At which biaxial strain in the (001) plane does the maximum zone-centre phonon frequency without LO shift of RbYTeO (Pmm2) come to 378.1 cm⁻¹, within 0.7 cm⁻¹? Calculations with PBE in CP2K 2026.2 answer this. Keep in mind that calculations are possible at -2.25, -1.5, -0.75 and 0 % only.

The search begins at 0 %, which gives 372.2 cm⁻¹.

Since the starting setting was an extreme one and its result came out too low, the search can only move in one direction. Trying -0.75 % gives 377.7 cm⁻¹. The target of 378.1 cm⁻¹ is now met within the tolerance, and the search is complete.